This entry records the search for a crystal, among 9 crystals that contain gallium, with an elastic constant C44 of 68.04 GPa, within 3.00 GPa. The elastic constant C44 is calculated with PBE in Quantum ESPRESSO 7.5, one candidate at a time. Earlier calculations provide the formation energy for every candidate, as given in the following table.

| candidate | structure | formation energy (eV/atom) |
|---|---|---|
| ScGa3O6 | R3 | −2.18 |
| AlGaInSb3 | P3m1 | −0.12 |
| GaN | wurtzite | −0.46 |
| Sc3GaN4 | Pm-3m | −1.39 |
| AlGa2P3 | P3m1 | −0.50 |
| ZnGa2O4 | spinel | −1.75 |
| Al2GaSb3 | P3m1 | −0.17 |
| AlGaCu2O4 | P-3m1 | −1.66 |
| AlGa4P5 | I-4 | −0.47 |

For crystals that contain gallium, previous results show a tendency for the elastic constant C44 to be lower where the formation energy is higher. This is used to guide the search.

The initial calculation, for AlGaInSb3, returns 22.01 GPa. With the value too low, AlGa2P3 is chosen next for its lower formation energy of −0.50 eV/atom. The calculation returns 43.91 GPa. This lies below the target. With its lower formation energy of −1.66 eV/atom, AlGaCu2O4 is calculated next and gives 34.42 GPa. The result for AlGaCu2O4 moved away from the target, contrary to the rule of thumb, which shows that the formation energy alone does not decide the outcome. The search continues. With the value too low, ScGa3O6 is chosen next for its lower formation energy of −2.18 eV/atom. The calculation returns 69.23 GPa. With this result inside the tolerance, the crystal sought has been found after four runs.